For Rh3Pb2S2 (R-3m), the biaxial strain in the (0001) plane is sought at which the strain normal to the plane equals 0.8 % to within 0.2 %. The strain normal to the plane is calculated with PBEsol using GPAW. Only the settings -2, -1, +1 and +2 % were available for the calculations.

A first calculation was made at +2 %. It gave −1.5 %. It is known that a crystal that is stretched in a plane usually gets thinner across it. As the present value is too low, the search moved to +1 %, which gave −0.8 %. A straight line through the last two runs reaches the target at about −1.3 %. The nearest available setting, −1 %, gave 0.8 %. The result agrees with the target of 0.8 % within the tolerance, so no further runs are needed. The search took three runs.

For reference, all runs are collected in the following table in chronological order.

```json
[
  {"strain (%)": 2, "normal strain (%)": -1.5},
  {"strain (%)": 1, "normal strain (%)": -0.8},
  {"strain (%)": -1, "normal strain (%)": 0.8}
]
```